Calculations with PBEsol in Quantum ESPRESSO 7.5 seek the biaxial strain in the (111) plane at which the shear modulus of BAs (zinc blende) equals 126.63 GPa, within 0.50 GPa. Runs can be made at -1.6, -0.8, 0, +0.8 and +1.6 % only.

At 0 %, the first result is 129.04 GPa. The result is too high. A second run at +0.8 % shows the direction. It gives 126.42 GPa. This is close enough to the target. The search took two runs in all. An interpolation between the runs places exactly 126.63 GPa at about +0.736 %.